At which thickness of a film with (110) faces does the minimum direct gap of SrC2 (I4/mmm) reach 2.080 eV, within 0.030 eV? Calculations with PBE in GPAW 26.7.0 answer the question. Calculations are available only at 5.8, 8.7, 11.6 and 14.6 Å.

The first run, at 14.6 Å, gives 1.972 eV. At the first setting, which lies at the edge of the range, the value was too low. The search continues on the only side left, with 11.6 Å, and the result is 2.072 eV. The target is reached within the tolerance, and the search finishes here.